Target: an electron affinity of 4.68 eV, within 0.10 eV. The candidates are 16 films that contain selenium. Their electron affinity is calculated one by one with HSE06 in VASP. The crystal structures were relaxed beforehand with PBEsol. Earlier calculations supply the band gap. The table gives it for every candidate.

| candidate | crystal structure | film | band gap (eV) |
|---|---|---|---|
| Li2Se(111) | antifluorite | 6.9 Å | 4.01 |
| Ba2PbSe3(001) | – | 9 Å, Ba at the surface | 1.84 |
| Pb3TeSeS(100) | I4mm | 8.7 Å | 1.23 |
| CdHgTeSe(11-20) | R3m | 8.9 Å | 1.55 |
| ZrSe2(100) | P2_1/c | 12.8 Å | 0.96 |
| ZnSe(110) | zinc blende | 12.0 Å | 2.89 |
| HgSe(110) | – | 9 Å, Se at the surface | 1.29 |
| ZnCdHgSe3(11-20) | P3m1 | 4.2 Å | 2.62 |
| Si3SeO5(110) | – | 11 Å, Se at the surface | 3.71 |
| Cd2HgTe2Se(11-20) | P3m1 | 4.5 Å | 2.45 |
| Hf3Se2O4(001) | – | 8 Å, Se at the surface | 1.77 |
| PdSeS(010) | P2_1/c | 11.4 Å | 0.34 |
| Mg5Se2S3(010) | Cm | 4.1 Å | 4.34 |
| SnPb2TeSe2(100) | Imm2 | 8.7 Å | 1.09 |
| ScInSeS(11-20) | – | 7 Å, Se at the surface | 1.75 |
| CdHg2Se3(11-20) | P3m1 | 8.7 Å | 1.55 |

The candidates are films that contain selenium. For such films that contain selenium, earlier results link a larger band gap with a smaller electron affinity in most cases. The choice relies on this link.

The opening candidate is Pb3TeSeS(100), with a result of 3.73 eV. The result is below the target. So a crystal with a smaller band gap comes next: PdSeS(010), at 0.34 eV. It yields 4.73 eV. The match is found. The search ends here, after two runs.